The aim is to find the share of O replaced by Te at which the density of Li2O (antifluorite) reaches 3.06 g/cm³, within 0.10 g/cm³. Calculations with PBEsol in Quantum ESPRESSO are used to answer this. At settings other than 0, 25, 75 and 100 %, no runs could be done.

The first run, at 75 %, gives 3.47 g/cm³. This lies above the target. To find out which way to go, a second run is made at 100 %, and it gives 3.51 g/cm³. Because the last step went the wrong way, the next run is at 0 % instead. The result is 2.07 g/cm³. The target lies between the results at 0 % and 75 %, so the next run is at 25 %, between them. It gives 2.80 g/cm³. Settings 25 % and 75 % are neighbours, and their results bracket 3.06 g/cm³. Since neither result falls within the tolerance, no setting was found. The closest result, 2.80 g/cm³, belongs to 25 %. A linear estimate places the target at about 44 %.